This search goes through 8 crystals that contain silver to find a formation energy of −0.3172 eV/atom, within 0.0600 eV/atom. We calculate the formation energy with AM05 in SIESTA 5.4.2 for one crystal at a time. The following table shows the mean atomic mass, known in advance for every candidate.

| candidate | structure | mean atomic mass (u) |
|---|---|---|
| Cd2AgAuPb2 | F222 | 157.3 |
| Zr2Ag | I4/mmm | 96.8 |
| Al4Ni3Ag | P4/mmm | 49.0 |
| Sr2TlAgO4 | P4/mmm | 68.9 |
| InAg2Au | P-6m2 | 131.9 |
| Mg4GaInAg2S8 | Amm2 | 47.1 |
| LiAgF | C2/m | 44.6 |
| NaAl2AgTe4 | I-4 | 86.9 |

Among crystals that contain silver, a higher mean atomic mass mostly goes with a higher formation energy, as earlier results show. The search uses this to choose its candidates. The first candidate, InAg2Au, gives 0.0175 eV/atom. This is too high, so the next candidate has a lower mean atomic mass: NaAl2AgTe4, with 86.9 u. It gives −0.4291 eV/atom. The last two points, on a straight line, place the target near a mean atomic mass of 98.2 u. We choose Zr2Ag, whose mean atomic mass of 96.8 u comes closest, and obtain −0.1195 eV/atom. The results collected so far and the rule behind the search point to a mean atomic mass between 86.9 u and 96.8 u. The untried candidates do not reach into this window, so the search closes without a find. Of the crystals computed, NaAl2AgTe4 comes closest, with −0.4291 eV/atom.